Search over share of S replaced by Se for the wanted band gap of CdS (zinc blende)

For CdS (zinc blende), we are looking for the share of S replaced by Se that gives a band gap of 1.21 eV within 0.03 eV. Each run is an SCAN calculation in VASP 6.6.1. The available settings are 0, 25, 50, 75 and 100 %, and nothing in between can be run.

First up is the run at 50 %, which gives 1.15 eV. Since the value is too low and one run can't show the direction, we checked 100 % as well, which gives 0.92 eV.

That moved us away from the target, so we turned around and ran 25 %, which gives 1.31 eV. Between the neighbouring settings 25 % and 50 % lies the target of 1.21 eV, and neither result lands within the tolerance. The nearest is 50 % at 1.15 eV. For reference, a straight line through both results hits 1.21 eV at about 41 %.